Among 12 crystals that contain aluminium, one is sought whose shear modulus lies within 3.0 GPa of 89.6 GPa. Candidates are calculated one after the other, using MACE-MPA-0 in MACE 0.3.16.

Earlier calculations give the formation energy of each candidate. They are listed below.

| candidate | formation energy (eV/atom) |
|---|---|
| AlGa4InN6 (P3m1) | -0.550 |
| AlAuPt10P2 (Pmmm) | -0.408 |
| AlGa3Sb2As2 (Amm2) | -0.250 |
| Al3Ga2AsP4 (Imm2) | -0.521 |
| Al2GaIn3Sb3As3 (Pmm2) | -0.208 |
| TiAlNiAg (P4mm) | -0.289 |
| AlCuO2 (R3m) | -1.791 |
| Sc3AlO6 (R-3) | -3.498 |
| Ti3Al2Ga (P2/m) | -0.439 |
| AlGaIn2O4 (P312) | -1.858 |
| AlGa3Au2 (Pn-3m) | -0.282 |
| La2Al8Ru (P4/mmm) | -0.400 |

Earlier data on crystals that contain aluminium link the formation energy to the shear modulus. A higher formation energy there mostly means a lower shear modulus. This directs the search. The first candidate is AlCuO2. Its shear modulus comes out at 32.8 GPa. The value falls short. Moving to a lower formation energy, the next candidate is Sc3AlO6 (-3.498 eV/atom). It gives 86.9 GPa. The search ends with this crystal, after two runs. Its result is within the tolerance.